Which of 12 films that contain phosphorus has an electron affinity of 4.780 eV, within 0.040 eV? To find out, the electron affinity is calculated for one candidate at a time with LDA in GPAW. Before these calculations, the crystal structures had been relaxed with a different method, namely PBEsol.

Earlier calculations give the band gap of each candidate, and these values are listed in the table below.

| candidate | crystal structure | film | band gap (eV) |
|---|---|---|---|
| BeGeAsP(11-20) | R3m | 3.8 Å | 1.142 |
| KNaZn2P2(11-20) | – | 8 Å, Na at the surface | 1.355 |
| GaTlAsP(11-20) | P3m1 | 8.2 Å | 0.968 |
| AlIn4As2P3(010) | Cm | 8.3 Å | 1.217 |
| Ga2SbP(110) | – | 9 Å, P at the surface | 0.316 |
| Al2GaAs2P(11-20) | P3m1 | 7.9 Å | 1.073 |
| In2PN(11-20) | R3m | 7.6 Å | 0.593 |
| Ga2InP3(100) | I-4m2 | 3.9 Å | 1.505 |
| Ga3AsP2(11-20) | P3m1 | 7.8 Å | 1.083 |
| Mg2PCl(11-20) | P-6m2 | 11.2 Å | 1.341 |
| AlGa2As2P(010) | Imm2 | 11.9 Å | 0.920 |
| Ga3InSb2AsP(010) | Cm | 6.3 Å | 0.164 |

For films that contain phosphorus, earlier results suggest that the band gap and the electron affinity tend to move in opposite directions: a larger band gap mostly comes with a smaller electron affinity. This guides the choice of candidates.

1. We start with AlIn4As2P3(010), for which the calculation gives 4.111 eV.
2. The result falls short of the target. We therefore choose In2PN(11-20), with its smaller band gap of 0.593 eV, and the calculation gives 4.699 eV.
3. Because the last value is too low, the next candidate should have a smaller band gap. Ga2SbP(110), at 0.316 eV, is chosen and yields 4.754 eV.

With that, the search is over, since this crystal matches the target within the tolerance after three runs.